### Search over share of Hf replaced by Sn for a chosen density in HfO2 (P4_2/nmc)

The aim is to find the share of Hf replaced by Sn at which the density of HfO2 (P4_2/nmc) reaches 10.459 g/cm³, to within 0.200 g/cm³. The density is calculated with PET-OMat-S in UPET. Calculations are available only at the following settings: 0, 25, 50, 75 and 100 %.

At 50 %, the first run yields 8.624 g/cm³. That falls short of the target, but one point alone does not indicate which way to go. A second run at 0 % gives 10.356 g/cm³. This is within the tolerance, and the search ends after two runs.